# Identifying a crystal with a given electron affinity among films that contain titanium

We sought to identify which of 8 films that contain titanium has an electron affinity of 2.9 eV, to within 0.1 eV, by calculating the electron affinity of one candidate at a time with HSEsol in VASP 6.6.1. Structural relaxation had been performed separately, using PBE, before the properties were calculated. Prior calculations have established the band gap of all the candidates, and we summarise them as follows.

```
candidate,crystal structure,film,band gap (eV)
TiBrCl(100),P4/nmm,11.5 Å,2.82
Rb2TiCl6(111),Fm-3m,17.7 Å,3.50
HfTiO4(100),Pmn2_1,3.9 Å,5.88
TiPtSi(110),half-Heusler,10.4 Å,0.54
TiSiO4(100),Pmn2_1,8.5 Å,3.74
TiO2(001),P4_2/mnm,8.9 Å,3.98
ZrTiO4(100),I-4m2,3.9 Å,5.18
CaTi2O5(010),Pmmn,17.6 Å,4.45
```

Among films that contain titanium, earlier results show that a larger band gap generally goes with a smaller electron affinity. This trend guided the choice of candidates.

For the first candidate, Rb2TiCl6(111), the calculation gave 4.2 eV.

With the result above the target, the search moved to HfTiO4(100), whose band gap is larger at 5.88 eV, and obtained 2.9 eV.

As the value lies within the tolerance, this is the crystal sought, found after two runs.